The aim is to find which of 13 crystals that contain antimony has a Debye temperature of 260.3 K within 8.0 K. Calculations with PET-OMat-S in UPET treat the candidates one after the other. The following table gives the known mean atomic mass of each candidate.

| candidate | structure | mean atomic mass (u) |
|---|---|---|
| GaInSbN | P3m1 | 80.08 |
| Al3InSb3As | Cm | 79.50 |
| Pd2Sb2PI | P2_1 | 102.37 |
| Al4SbAs3 | Pmm2 | 56.81 |
| Cs4Sb3As3 | Cm | 112.17 |
| Al2GaIn2Sb5 | Cm | 96.21 |
| AlGa2Sb3 | I-4m2 | 88.62 |
| Al2GaIn5Sb2P6 | Fmm2 | 70.45 |
| In4B4Sb5As3 | Pmm2 | 83.51 |
| NiAuSb2 | P-3m1 | 124.80 |
| Al2Ga2SbAs3 | R3m | 67.49 |
| Bi2Sb2Te3Se3 | Cm | 128.12 |
| In6Sb5P | P-4m2 | 110.72 |

The choice of candidates follows a trend seen in earlier results for crystals that contain antimony. In these, a higher mean atomic mass usually comes with a lower Debye temperature.

Our first calculation, for GaInSbN, gives 207.4 K. To bring the value up, we move to Al2Ga2SbAs3, which has a lower mean atomic mass (67.49 u). Its result is 316.8 K. A straight line through the last two results puts the target at a mean atomic mass of about 73.99 u. Of the remaining candidates, Al2GaIn5Sb2P6 comes closest (70.45 u) and gives 288.9 K. This is too high, so we turn to a crystal with a higher mean atomic mass: Al3InSb3As, with a mean atomic mass of 79.50 u, gives 259.4 K. With this result inside the tolerance, the search identifies this crystal and concludes after four runs.